Worked exercise: from a list of 12 films that contain silicon, identify one with a work function of 4.686 eV, give or take 0.040 eV. The calculations use LDA in GPAW 26.7.0 and are done one by one. We begin with the mean nearest-neighbour distance of each candidate, known from previous calculations and set out below.

| candidate | crystal structure | film | mean nearest-neighbour distance (Å) |
|---|---|---|---|
| TiVSi4(001) | P2/c | 5.8 Å | 2.42 |
| SiGe2C(11-20) | R3m | 8.8 Å | 2.06 |
| HfTaSi4(100) | Pmma | 3.6 Å | 2.46 |
| CaHfSi2(010) | Amm2 | 8.0 Å | 2.59 |
| NiPdSi2(010) | Pmn2_1 | 10.7 Å | 2.31 |
| Na2ZnAlSi2(100) | – | 8 Å, Zn at the surface | 2.64 |
| TiTaSi2Ge2(110) | F222 | 8.4 Å | 2.53 |
| Co2SiGe(001) | P2_1 | 4.5 Å | 2.24 |
| TiSiGe(010) | Fdd2 | 8.5 Å | 2.53 |
| ZrSiS(100) | P4/nmm | 10.5 Å | 2.52 |
| Si4GeC(010) | Imm2 | 5.4 Å | 2.12 |
| SrSi(100) | Cmcm | 7.1 Å | 2.80 |

In earlier results for films that contain silicon, those with a larger mean nearest-neighbour distance have mostly had a smaller work function, so we choose candidates with this in mind.

For the first candidate, TiVSi4(001), we obtain a work function of 4.874 eV.

Too high, so a larger mean nearest-neighbour distance is wanted. We take ZrSiS(100) (2.52 Å), which yields 4.654 eV.

With this result we have found the crystal sought, and the search ends.